**Computational search for a given volume per atom in crystals of four elements**

PET-OMat-S calculations in UPET are used to identify, among 9 crystals of four elements, a crystal whose volume per atom equals 17.7 Å³ within 0.3 Å³. One candidate is calculated at a time.

The following table gives the mean atomic mass of each candidate, which is known in advance.

<table>
<tr><th>candidate</th><th>structure</th><th>mean atomic mass (u)</th></tr>
<tr><td>TaNb3As2P2</td><td>C2</td><td>83.93</td></tr>
<tr><td>Nb4CrCN4</td><td>R3m</td><td>49.17</td></tr>
<tr><td>FeCoSiGe</td><td>P4mm</td><td>53.87</td></tr>
<tr><td>Zn2CdCuO4</td><td>P3m1</td><td>46.34</td></tr>
<tr><td>Ca2Ti2MnO8</td><td>C2/m</td><td>27.60</td></tr>
<tr><td>TaCoAgRu</td><td>Pmmm</td><td>112.21</td></tr>
<tr><td>Ga2In2AsP3</td><td>Pmm2</td><td>67.12</td></tr>
<tr><td>Ga2B2PN3</td><td>P3m1</td><td>29.26</td></tr>
<tr><td>Nb2Si2Ge3C</td><td>Fmm2</td><td>58.99</td></tr>
</table>

Earlier results for crystals of four elements show that a higher mean atomic mass mostly goes with a larger volume per atom, and this trend is used to guide the choice of candidates. The first candidate, Ga2B2PN3, yields a volume per atom of 10.4 Å³. The result lies below the target, and the next candidate is therefore Ga2In2AsP3, whose mean atomic mass is higher at 67.12 u. A value of 24.3 Å³ is obtained. A straight line through the last two results places the target at a mean atomic mass of about 49.14 u. Of the remaining candidates, Nb4CrCN4 (49.17 u) lies closest and gives 10.7 Å³. From a straight line through the two most recent results, a mean atomic mass of about 58.41 u is expected to meet the target. Nb2Si2Ge3C (58.99 u) comes closest among those left and gives 17.7 Å³. This crystal is therefore the one sought, and the search was ended after four runs.